**The effective hole mass of crystals that contain magnesium: a search for a given value**

Calculations with PBEsol in VASP 6.6.1 were made, one candidate at a time, to find which of 13 crystals that contain magnesium reached an effective hole mass of 2.745 mₑ, within 0.100 mₑ.

Values of the band gap for all candidates came from earlier calculations and are shown below.

| candidate | structure | band gap (eV) |
|---|---|---|
| Mg4Zn4Se3S5 | R3m | 1.8 |
| MgWO4 | I4_1/amd | 4.4 |
| MgSn2Br6 | P-31m | 1.6 |
| MgZnSi2Sb4 | I-4 | 0.5 |
| MgHfAl2O6 | Imm2 | 3.9 |
| CsMg4P3 | P4/mmm | 1.3 |
| Mg3SbH3 | Pm-3m | 1.3 |
| Sr3MgHF7 | Amm2 | 4.1 |
| Ca5Mg3C16 | Fmmm | 1.7 |
| Mg4Te3Se | P-43m | 2.0 |
| Li4Mg3ZnAs4 | P-43m | 1.2 |
| Mg6Cd2Hg2TeSeS8 | Pm | 0.5 |
| Mg7ZnO8 | P2/m | 3.7 |

Among crystals that contain magnesium, earlier results had shown that a larger band gap was mostly accompanied by a larger effective hole mass. I used this to choose the next candidate.

1. First, Mg6Cd2Hg2TeSeS8 was calculated, with a result of 0.339 mₑ.
2. The value fell short of the target, and Mg7ZnO8, whose band gap of 3.7 eV was larger, was calculated next. It gave 2.307 mₑ.
3. A straight line through the last two results gave about 4.4 eV for the band gap at the target. The candidate left closest to this was MgWO4, at 4.4 eV, and it gave 3.159 mₑ.
4. The last two results, joined by a straight line, pointed to a band gap of about 4.1 eV. The nearest remaining candidate, Sr3MgHF7 with 4.1 eV, gave 2.721 mₑ.

This was the crystal that had been sought, and the search ended there.